Target: a mean nearest-neighbour distance of 2.19 Å, give or take 0.03 Å. Candidates: 14 crystals of three elements. Method: PET-MAD-S 1.6 in UPET, one crystal per run. Each candidate with its mean atomic mass, which we already have:

| candidate | mean atomic mass (u) |
|---|---|
| Hf3Nb5N8 (Amm2) | 70 |
| Pt4Si3Sn3 (P-6m2) | 122 |
| WTeO6 (R-3) | 51 |
| Pt4GePb (P-6m2) | 177 |
| AlB4P5 (R3m) | 23 |
| Si4SnC5 (I-4m2) | 29 |
| Al2AsP (P3m1) | 40 |
| GeSn2C (Pmn2_1) | 81 |
| Zn2CdS3 (Imm2) | 57 |
| Pb2TeSe (Imma) | 155 |
| AlAuSn2 (P-3m1) | 115 |
| Mg3B2S6 (Pnnm) | 26 |
| MgGeO3 (R-3) | 29 |
| TiPtMo2 (P4_2/mmc) | 109 |

Among crystals of three elements, a higher mean atomic mass has mostly gone with a larger mean nearest-neighbour distance in earlier results, so the search uses that.

The first run, for Mg3B2S6, gives 2.03 Å.

Below target. Next is WTeO6, with a higher mean atomic mass of 51 u. Result: 1.90 Å.

The rule of thumb fails for WTeO6: its result moves away from the target. The mean atomic mass is not the whole story, and we keep going. Since that is too low, we pick a crystal with a higher mean atomic mass, namely GeSn2C at 81 u. It gives 2.30 Å.

The last two results, on a straight line, point to a mean atomic mass of about 73 u. Hf3Nb5N8 is closest with 70 u and gives 2.19 Å.

That fits, so the search stops with this crystal after four runs.